This entry documents a search for the strain along [0001] under uniaxial stress at which ZnS (P6_3mc) attains a volume per atom of 20.071 Å³ (tolerance 0.020 Å³), using Stillinger-Weber in LAMMPS 22 Jul 2025. Calculations are available only at the following settings: 0, +1.5, +3 and +4.5 %.

Starting at 0 %, the value obtained is 19.750 Å³. As stretching a crystal usually gives it more volume, and the value obtained so far was too low, the search continued with +3 %. The result was 19.953 Å³. A straight line through the last two runs reaches the target at about +4.7 %. The nearest available setting is +4.5 %, which gives 20.068 Å³. With 20.068 Å³ at +4.5 %, the target of 20.071 Å³ is met. In total, three runs were required.